**Searching crystals that contain gallium for a target formation energy**

The task is to find, among 14 crystals that contain gallium, a crystal whose formation energy lies within 0.05 eV/atom of -1.23 eV/atom. Candidates are calculated one after the other with LDA in CP2K. The candidates are listed below together with their known mean atomic masses.

| candidate | structure | mean atomic mass (u) |
|---|---|---|
| GaCuI4 | C2/m | 106.8 |
| Ga2InBiSb2 | P3m1 | 117.8 |
| Cr3GaP | Pm-3m | 51.3 |
| GaIn2P3 | Imm2 | 65.4 |
| GaInTeSe | Pm | 97.8 |
| Al6GaBP8 | P1 | 30.6 |
| Sc2AlGaN4 | Cm | 30.3 |
| Al2GaPN2 | P3m1 | 30.4 |
| AlGaCuAgTe4 | I-4 | 97.3 |
| Ga3Sb2As | I-4m2 | 87.9 |
| Sc2GaInN4 | Cmmm | 41.3 |
| Ga3In2N5 | R3m | 50.9 |
| Ga5Cd | P-6m2 | 76.8 |
| AlGa3SbP3 | Pmm2 | 56.4 |

The search is guided by earlier results for crystals that contain gallium, in which those with a higher mean atomic mass mostly also have a higher formation energy. Ga5Cd is calculated first. Its formation energy is 0.08 eV/atom. The result lies above the target. The next candidate therefore has a lower mean atomic mass: Sc2AlGaN4, at 30.3 u, which gives -1.62 eV/atom. A straight line through the last two results puts the target at a mean atomic mass of about 41.0 u. Of the candidates left, Sc2GaInN4 comes nearest (41.3 u), and it gives -1.22 eV/atom. This crystal is the one that was looked for, and the search ends after three runs.